## Selection of a crystal with a target band gap from crystals that contain indium

Among 14 crystals that contain indium, a crystal is sought whose band gap equals 0.8 eV to within 0.1 eV. Candidates are calculated one after the other with HSEsol in VASP. All values refer to crystal structures that had been relaxed with PBEsol in an earlier step.

The mean atomic mass of each candidate is already known and is listed below.

```
candidate           mean atomic mass (u)
YSc6InN8 (C2/m)                     36.6
InSbSe3 (Cc)                        94.7
AlIn2Cu3O6 (P-3m1)                  45.3
In3As2P (P6_3mc)                    87.5
Ga2InSbP2 (P3m1)                    73.0
Ga6In6Sb2AsP9 (Pm)                  71.0
CsKInAgCl6 (F-43m)                  60.7
Na2ScInF6 (Fm-3m)                   32.0
Sc2GaInS6 (R3)                      46.7
ScAl2InO6 (R3)                      31.0
Al3Ga2In3N8 (Cm)                    42.3
InSbTe2S (R3m)                     104.8
GaInCu2S4 (I-4)                     55.0
ScIn3O6 (R32)                       48.5
```

Within crystals that contain indium, earlier results show a smaller band gap mostly accompanying a higher mean atomic mass, which guides the selection.

The search begins with GaInCu2S4, which gives 1.6 eV.

This is too high, so a crystal with a higher mean atomic mass is taken next: Ga6In6Sb2AsP9, whose mean atomic mass is 71.0 u. It gives 0.8 eV.

This crystal is therefore the one sought, and the search ends.